# The biaxial strain in the (001) plane at which TiAg (P4/nmm) reaches a desired basal-plane Drude plasma energy

At which biaxial strain in the (001) plane does the basal-plane Drude plasma energy of TiAg (P4/nmm) reach 4.61 eV, within 0.01 eV? Calculations with PBEsol in the unnamed code answer this. We can compute the crystal only at -1.5, 0, +1.5 and +3 %.

Starting at 0 %, we get 4.71 eV. This exceeds the target. A second setting, +1.5 %, tells us more: it gives 4.61 eV. This one is within the tolerance, and the search finishes.